Which of 10 crystals that contain zinc had a formation energy of -2.300 eV/atom, within 0.070 eV/atom? We calculated one candidate after another with MACE-MPA-0 in MACE.

Each candidate's mean atomic mass, known beforehand, is listed here.

| candidate | mean atomic mass (u) |
|---|---|
| TiZnCu2S4 (Pmn2_1) | 46.1 |
| MgZn3S4 (Pm) | 43.6 |
| ZnIn2SiO6 (P-6m2) | 41.9 |
| ZnPbSe2 (R-3m) | 107.6 |
| Mg3Zn2O5 (R-3m) | 28.4 |
| Li4ZnAg2Sn (R3m) | 53.4 |
| CaLa2HfZn4 (R-3m) | 94.7 |
| MgZn2O3 (P6_3mc) | 33.8 |
| MgZn2HgSe2S2 (Ima2) | 72.2 |
| ZnHg3Se2S2 (Cm) | 111.2 |

The choice was guided by earlier results for crystals that contain zinc: a higher mean atomic mass mostly went with a higher formation energy.

The search began with MgZn2O3, at -1.970 eV/atom.

Since the result was too high, we chose Mg3Zn2O5, with a lower mean atomic mass of 28.4 u. It gave -2.275 eV/atom.

With this result the crystal was identified, and the search was complete.